For Ta2VSi6 (C222), runs with PBE in GPAW were used to locate the biaxial strain in the (001) plane that gives an in-plane stress of 5.5 GPa ± 1.0 GPa. Results exist for the settings -3, -1.5, +1.5 and +3 % only. Intermediate settings were not computed.

Starting at -3 %, the value obtained is -13.7 GPa. As more stretching needs more tensile stress, and the value obtained so far was too low, the search continued with -1.5 %. The result was -6.5 GPa. A linear estimate from the last two results places the target near +1.0 %. The closest setting, +1.5 %, gives 5.6 GPa. The result is close enough to 5.5 GPa, so no further runs are needed. The search took three runs.